**The c-axis thermal expansion coefficient at 300 K of crystals that contain tin and the search for a target value**

Which of 10 crystals that contain tin has a c-axis thermal expansion coefficient at 300 K of 28.28 ×10⁻⁶/K, within 1.00 ×10⁻⁶/K? To answer this, candidates are calculated one after another with PBEsol in VASP.

Earlier calculations provide the bulk modulus of each candidate, as listed below.

| candidate | structure | bulk modulus (GPa) |
|---|---|---|
| KSnSb | P6_3mc | 23 |
| Rb2HgSnTe4 | I-42m | 17 |
| KSnAs | P6_3mc | 28 |
| HfSnSe | P4/nmm | 108 |
| NaSnN | P6_3mc | 58 |
| SrGaSnH | P3m1 | 44 |
| Au2SnBi | P-6m2 | 90 |
| KSnBi | P6_3mc | 21 |
| KSnP | P6_3mc | 31 |
| NaSnP | P6_3mc | 34 |

The choice was guided by earlier results for crystals that contain tin, among which those with a higher bulk modulus mostly have a smaller c-axis thermal expansion coefficient at 300 K. The first candidate is NaSnN, and its c-axis thermal expansion coefficient at 300 K comes out as 21.40 ×10⁻⁶/K. Because this is too low, we move to a lower bulk modulus and calculate SrGaSnH, whose bulk modulus is 44 GPa. This gives 22.16 ×10⁻⁶/K. The value lies below the target. The next candidate, KSnAs, has a lower bulk modulus of 28 GPa and gives 31.06 ×10⁻⁶/K. A straight line through the last two results suggests a bulk modulus near 33 GPa. Of those remaining, NaSnP (34 GPa) is closest, and it gives 27.67 ×10⁻⁶/K. This is within the tolerance, and the search ended after four runs with this crystal.